## Finding the biaxial strain in the (001) plane that gave CoPtIrRuSi8 (Pmm2) a set density

The question was at which biaxial strain in the (001) plane the density of CoPtIrRuSi8 (Pmm2) came to 7.146 g/cm³, within 0.010 g/cm³. This was answered by PET-OMat-S calculations in UPET 0.3.1. We could run the calculations at -2.4, -1.2, 0, +1.2 and +2.4 %, and at no other settings.

Run 1 was made at 0 % and gave 7.118 g/cm³. So far the result was too low. It is known that stretching a crystal usually lowers its density. On that basis −2.4 % was chosen next. It gave 7.252 g/cm³.

The results at −2.4 % and 0 % lay on either side of the target. A run at −1.2 %, between the two, gave 7.186 g/cm³. The search ended without a match. The target, 7.146 g/cm³, lay between the results for −1.2 % and 0 %, two neighbouring settings, yet both missed it by more than the tolerance. 0 % came closest at 7.118 g/cm³. Linear interpolation put the target at roughly −0.5 %.

Each run described above is listed here in the order it was done.

| strain (%) | density (g/cm³) |
|---|---|
| 0 | 7.118 |
| −2.4 | 7.252 |
| −1.2 | 7.186 |